At which pressure does the minimum direct gap of WSe2 (R3m) come to 1.825 eV, within 0.005 eV? This is determined here by calculations with r2SCAN+rVV10, carried out in VASP. The geometries of the crystals come from an earlier relaxation with PBE+D3(BJ). Only the settings 0, 1, 2 and 3 GPa were available for the runs.

A first calculation at 2 GPa returns 1.860 eV. The result exceeds the target, and one run is not enough to tell which way to go. At 0 GPa, the second run yields 1.794 eV. From the last two runs, a linear estimate puts the target at about 0.9 GPa. The closest setting available is 1 GPa, and there the result is 1.828 eV. The result lies within the tolerance, and the search is complete after three runs.

The runs discussed above are summarized below, listed in the sequence in which they were made.

```
pressure (GPa)  minimum direct gap (eV)
2                                 1.860
0                                 1.794
1                                 1.828
```